Among 16 crystals of four elements, one was sought with a minimum direct gap of 5.18 eV, within 0.20 eV. The mBJ calculations, run in VASP, took one candidate at a time. The atomic positions and cells came from an earlier relaxation with r2SCAN.

The known mean atomic mass of the candidates is shown in the following table.

```
candidate,structure,mean atomic mass (u)
LaScAl2O6,P4/mmm,33.38
YAlGa2N4,I-4,38.92
NaZr2BiO6,P4mm,51.04
ZrHfGe2O6,Pmm2,51.10
SrSn2PbO6,P4/mmm,62.82
Sr2ZrTiO6,I4/m,41.03
Sr2TiSnO6,P4/mmm,43.78
Mg6TeSO12,R-3,24.87
HgPb2B2O6,R-3m,66.60
MgSc4ZnO8,F-43m,28.39
Y2CN2O2,P-3m1,35.69
Pb7Te3Se3S,Cm,150.16
Ga3In4Sb4As3,Cm,98.59
Zn4Te2SeS,Pmm2,78.47
MgZn2CdO4,R3m,41.43
Ba3HfSn2O9,P4/mmm,64.79
```

Among crystals of four elements, a higher mean atomic mass had mostly gone together with a smaller minimum direct gap in earlier results. The search made use of this.

The calculation for Ba3HfSn2O9, the first candidate, gave 3.43 eV.

The value was too low, pointing to a lower mean atomic mass. The next candidate, MgSc4ZnO8 with 28.39 u, gave 5.05 eV.

This was the crystal in question, since its value lay within the tolerance of the target.